For Si5C3 (P-43m), we want a volume per atom of 12.23 Å³ (within 0.05 Å³) and ask which biaxial strain in the (001) plane gives it. Calculations with PBE in VASP were used to find out. Our choice was restricted to the settings we could actually run, which were -3, -1.5, 0, +1.5 and +3 %.

At 0 %, the result is 12.69 Å³. Since stretching a crystal usually gives it more volume and our value was too high, it made sense to try -1.5 % next. That run gave 12.45 Å³.

A straight line through the last two runs reaches the target at about -2.9 %. The nearest setting we can use is -3 %, and it gives 12.20 Å³. That lies within the tolerance of the target, so no more runs are needed.

For reference, the following table collects every run described above in the order they were done.

<table>
<tr><th>strain (%)</th><th>volume per atom (Å³)</th></tr>
<tr><td>0</td><td>12.69</td></tr>
<tr><td>-1.5</td><td>12.45</td></tr>
<tr><td>-3</td><td>12.20</td></tr>
</table>